The question was which of 15 crystals of space group P3m1 would give a c-axis phonon-limited electron mobility at 300 K of 226.9 cm²/(V s), with a tolerance of 30.0 cm²/(V s). Candidates were calculated one after the other with PBEsol in Quantum ESPRESSO 7.5. For the mobility, the bands were fitted to HSE06 in VASP, and the electron–phonon couplings come from a GGA in Quantum ESPRESSO.

The effective electron mass of each candidate was already known from earlier calculations and is listed below.

```
candidate  electron mass (mₑ)
YAlN2                     0.2
Zn2SeS                    0.1
Al3AsP2                   0.3
GaInP2                    0.1
YInN2                     0.1
ScGaInN3                  0.4
YScGaN3                   0.4
MgCdS2                    0.2
AlBPN                     0.4
Al2InN3                   0.2
ScAlGaN3                  0.5
ScAl2N3                   1.0
Al2GaN3                   0.3
YScAlN3                   0.3
AlBP2                     0.3
```

Previous results for crystals of space group P3m1 pointed to a lower c-axis phonon-limited electron mobility at 300 K in those with a larger effective electron mass, and this served as the guide for the search.

We started with GaInP2, which gave 1508.1 cm²/(V s). Because the last result was too high, ScAl2N3, with a larger effective electron mass of 1.0 mₑ, was calculated next and gave 88.0 cm²/(V s). Since the value was too low, the next candidate had a smaller effective electron mass. This was ScAlGaN3, with an effective electron mass of 0.5 mₑ, and it gave 215.2 cm²/(V s). With this result close enough to 226.9 cm²/(V s), the search among the crystals was complete.